## Exercise: setting the static permittivity of NaTi2BiO6 (R3) by changing the strain along [0001] under uniaxial stress

We want to know at which strain along [0001] under uniaxial stress the static permittivity of NaTi2BiO6 (R3) comes to 73, allowing 1 either way. r2SCAN calculations in the unnamed code will tell us. The settings you can choose from are -0.8, 0, +0.8 and +1.6 %, and nothing in between can be run.

The first run, at 0 %, gives 79.

The result is too high, but a single run cannot tell us which way to move. A second run at −0.8 % gives 83.

The last step went the wrong way, so the next run is on the other side, at +0.8 %. It gives 76.

Fitting a straight line through the last two runs gives about +1.49 % for the target. The next run is therefore at +1.6 %, the nearest available setting, and gives 73.

This lies within the tolerance of the target, so no further runs are needed.

For reference, the following table collects every run from this section in the order they were done.

```
strain (%)  static relative permittivity
0                                     79
−0.8                                  83
0.8                                   76
1.6                                   73
```